## Finding a wanted electron affinity among films that contain arsenic

The question is which of 9 films that contain arsenic has an electron affinity of 3.960 eV, within 0.030 eV. I calculated the electron affinity for one candidate at a time, with WC in SIESTA. The crystal structures had been relaxed beforehand with r2SCAN, a different method from the one used here. Here is the band gap of each candidate, taken from earlier calculations.

| candidate | crystal structure | film | band gap (eV) |
|---|---|---|---|
| AlGaInAs3(010) | Imm2 | 10.3 Å | 0.78 |
| AlIn2SbAs2(100) | Imm2 | 8.5 Å | 1.02 |
| GaAs(001) | Pa-3 | 6.9 Å | 1.38 |
| In2AsP(11-20) | R3m | 4.2 Å | 1.77 |
| ZnSnAsP(010) | Cc | 8.1 Å | 0.65 |
| AlGa2As3(11-20) | P3m1 | 8.0 Å | 1.10 |
| In3As2P(100) | Imm2 | 6.4 Å | 0.56 |
| Al3GaIn2As3P3(010) | Cm | 18.2 Å | 1.09 |
| Ga2In3As5(11-20) | R3m | 4.2 Å | 1.66 |

For films that contain arsenic, earlier results link the two properties in opposite directions. Those with a larger band gap mostly have a smaller electron affinity. I picked candidates on that basis.

The search began with ZnSnAsP(010). That gives 4.346 eV. The result is above the target. I moved to a crystal with a larger band gap, AlGa2As3(11-20) with 1.10 eV. It comes out at 3.948 eV. This is the one. The search among the crystals stops here.